For HfS2 (CdI2 type), we searched for the biaxial strain in the (0001) plane yielding a maximum zone-centre phonon frequency without LO shift of 338.8 cm⁻¹ within 0.4 cm⁻¹, with each run calculated at the PBE+D3(BJ) level in VASP 6.6.1. Runs can be carried out only at -1.5, -1, -0.5 and 0 %, with no intermediate settings.

The search starts at 0 % with a result of 333.3 cm⁻¹. With the first run placed at one end of the range of settings and its result too low, all remaining candidates lie on a single side. Among them, -1 % comes next, and it gives 338.9 cm⁻¹. This agrees with the target of 338.8 cm⁻¹ within the tolerance, and the search therefore ends here. Interpolated between the runs, the setting giving precisely 338.8 cm⁻¹ lies at about -0.982 %.